Choice of biaxial strain in the (001) plane for a target density in ReTcB4 (C2/m)

The biaxial strain in the (001) plane at which the density of ReTcB4 (C2/m) equals 9.800 g/cm³, to within 0.020 g/cm³, is found by calculations in MACE 0.3.16 with MACE-MPA-0. The set of settings for which results can be obtained is limited to -1.5, -0.75, 0, +0.75 and +1.5 %.

At 0 %, the first run yields 10.009 g/cm³. The current result is too high. It is known that stretching a crystal usually lowers its density. The search therefore moves to +0.75 %, which yields 9.901 g/cm³. A line through the last two points meets the target at about +1.45 %. The run at +1.5 %, the nearest setting, yields 9.795 g/cm³. The tolerance is met, so no further run is needed.